To answer at which pressure the density of Al2Ga (I4/mmm) reaches 4.37 g/cm³ within 0.02 g/cm³, runs with PBEsol in GPAW 26.7.0 are carried out. Within this work, runs are possible at 0, 2.5, 5 and 7.5 GPa and at no other settings.

At 0 GPa, the first run yields 4.11 g/cm³. It is known that pressure raises the density. With the present value too low, the next run therefore uses 2.5 GPa, which yields 4.24 g/cm³. Linear estimation from the last two runs gives about 5.0 GPa. Of the available settings, 5 GPa lies nearest, and it yields 4.36 g/cm³. This is within the tolerance, so the search ends here.